For YAs (rock salt), find the pressure that gives a mean nearest-neighbour distance of 2.912 Å, within 0.003 Å. Method PBE, program Quantum ESPRESSO 7.5. The settings are limited to 0, 1.5, 3 and 4.5 GPa.

First run at 3 GPa: 2.878 Å. The result so far is too low, and pressure usually brings the atoms closer together. 0 GPa is therefore next and gives 2.913 Å. This lies within tolerance. No further runs are needed. By interpolation between runs, 2.912 Å itself lies at about 0.09 GPa.